**Adjustment of strain along [0001] under uniaxial stress to obtain a given volume per atom in Ga4InAs2P3 (R3m)**

For Ga4InAs2P3 (R3m), the strain along [0001] under uniaxial stress is sought at which the volume per atom equals 23.53 Å³, with a tolerance of 0.02 Å³. The values are obtained from calculations with GFN1-xTB in tblite 0.8.0. Only the settings 0, +1, +2 and +3 % are accessible to calculation.

A first calculation is carried out at 0 % and returns 23.39 Å³. It is known that stretching a crystal usually gives it more volume. As the value at this stage is too low, the search proceeds to +2 %, which gives 23.64 Å³. The last two runs, joined by a straight line, indicate the target at roughly +1.1 %. The closest setting that can be used is +1 %, where the result is 23.52 Å³. The value falls within the accepted tolerance, which brings the search to an end after three runs.